## Finding the share of Se replaced by S at which Ga2Se5 (C2/m) reaches a chosen density

Using the unnamed code and r2SCAN+D3(BJ), we look for the share of Se replaced by S at which the calculated density of Ga2Se5 (C2/m) equals 4.42 g/cm³, allowing a deviation of 0.09 g/cm³. For this task, the runs have been set up at 0, 40, 60, 80 and 100 % and at no other settings.

We begin with a run at 60 %, which gives 4.11 g/cm³. The value lies below the target. Since one run does not show the direction, we try 0 % next, which gives 5.09 g/cm³. A straight line through the last two runs reaches the target at about 41 %. The nearest available setting is 40 %, and it gives 4.45 g/cm³. The result is within the accepted tolerance, so we can stop.